You vary the biaxial strain in the (110) plane for BaS3 (P-42_1m) until its longitudinal speed of sound comes to 4.291 km/s within 0.020 km/s. The calculations run in Quantum ESPRESSO 7.5 with PBEsol. Only the settings -3, -2, -1 and 0 % are available for runs.

The first run, at −3 %, gives 4.633 km/s.

The first value is too high, and the setting behind it already lies at the edge of the range. The remaining candidates all lie on one side, and −1 % comes next. It yields 4.414 km/s.

The last two runs, joined by a straight line, suggest about +0.1 %. The closest available choice is 0 %, and it yields 4.296 km/s.

With this result the search is complete.